Goal for AuSn4 (Ccce): find the biaxial strain in the (010) plane that gives a density of 8.68 g/cm³, to within 0.01 g/cm³. Runs are done in GPAW 26.7.0 at the r2SCAN level. Calculations are limited to -0.75, 0, +0.75 and +1.5 %.

The first setting tried is +0.75 %, which gives 8.72 g/cm³.

Stretching a crystal usually lowers its density. With the value too high, that points to +1.5 % as the next setting. Result: 8.68 g/cm³. Close enough to 8.68 g/cm³. Stopped after two runs.